The question addressed here is at which biaxial strain in the (100) plane the density of Zr2Se3S (Cm) comes to 5.51 g/cm³, allowing a deviation of 0.01 g/cm³. Calculations with LDA, run in SIESTA 5.4.2, are used to answer it. Calculations in this data set can be run only at -0.5, 0, +0.5 and +1 %, and no intermediate settings are available.

At 0 %, the starting point, the calculation yields 5.47 g/cm³. The value so far was too low, and since stretching a crystal usually lowers its density, the search moved to -0.5 %, which gave 5.51 g/cm³. With this the search was complete, since the result is within the tolerance.